The task was to find the strain along [010] under uniaxial stress at which the mean nearest-neighbour distance of TaMo5N6 (C2/m) reached 2.1532 Å, within 0.0005 Å. This was answered with calculations using PBEsol in VASP. The available settings were -2.4, -1.2, 0, +1.2 and +2.4 %, and no runs were made at other values.

We started at −2.4 %, which gave 2.1505 Å.

The value at that point was too low. Since stretching a crystal usually moves its atoms apart, the next run used 0 %, which gave 2.1557 Å.

The last two runs, joined by a straight line, pointed to about −1.2 %. The next run was therefore made at −1.2 %, the nearest available setting, and gave 2.1530 Å.

The value fell within the tolerance around the target of 2.1532 Å, which ended the search.